# Biaxial strain in its plane as a means of setting the mean nearest-neighbour distance of ReMoS4 (single layer)

The aim here is to find the biaxial strain in its plane for which ReMoS4 (single layer) has a mean nearest-neighbour distance of 2.4030 Å, within 0.0010 Å, using r2SCAN calculations in GPAW. Runs are limited to 0, +1.5, +3 and +4.5 %, and no intermediate settings are available.

A first calculation is made at 0 % and gives 2.3813 Å.
Physically, stretching a crystal usually moves its atoms apart. As the value so far is too low, the next run was made with +1.5 %, which yields 2.3817 Å.
This step went the right way without reaching the target. Continuing in the same direction to +4.5 % gives 2.4026 Å.
The target value is thus reached within the tolerance, and the search ends at this point.